The aim is to find the biaxial strain in the (001) plane that brings the volume per atom of ScInN2 (P4/mmm) to 11.97 Å³, to within 0.02 Å³. Calculations use PBEsol in SIESTA. The available settings are -3, -2, -1 and 0 %, and runs are limited to these.

First, at 0 %: 12.10 Å³. Next comes -2 %, chosen because stretching a crystal usually gives it more volume and the value so far is too high. This run gives 11.82 Å³. Drawing a straight line through the last two points puts the target near -0.9 %. We run the closest available setting, -1 %, and get 11.96 Å³. The target of 11.97 Å³ is thus met within the tolerance after three runs.

The runs described above are listed below in the order they were made.

| strain (%) | volume per atom (Å³) |
|---|---|
| 0 | 12.10 |
| -2 | 11.82 |
| -1 | 11.96 |